**Finding a target transverse speed of sound among crystals of three elements**

Among 12 crystals of three elements, we look for one whose transverse speed of sound equals 1.9 km/s within 0.1 km/s. VASP 6.6.1 calculates the transverse speed of sound at the optPBE-vdW level for one candidate at a time. For each candidate, the mean nearest-neighbour distance is known from earlier calculations and appears in the following table.

```
candidate,structure,mean nearest-neighbour distance (Å)
SrAgO2,P4/mmm,2.275
InCuO2,R-3m,1.950
CaPb3F8,Pm-3m,2.478
InNi2Au,P4/mmm,2.731
CuScO2,R-3m,1.925
NbAlO4,P2_12_12,1.934
BaSiO3,cubic perovskite,2.074
ZnBeTe2,P3m1,2.529
Ca3PbF8,Pm-3m,2.424
TiVN2,P4/mmm,2.097
InAuPd2,P4/mmm,2.877
NaAlTe2,I-42d,2.768
```

Earlier results for crystals of three elements show that a larger mean nearest-neighbour distance mostly goes with a lower transverse speed of sound. This guides the choice of the next candidate. The first candidate is Ca3PbF8, with a transverse speed of sound of 2.7 km/s. The result exceeds the target. We move to a larger mean nearest-neighbour distance and take InNi2Au (2.731 Å), which yields 2.1 km/s. A linear estimate places the target at about 2.833 Å in mean nearest-neighbour distance, so we run InAuPd2, whose mean nearest-neighbour distance of 2.877 Å is nearest. The result is 2.0 km/s. That result matches the target within the tolerance, and this crystal is the one the search looks for.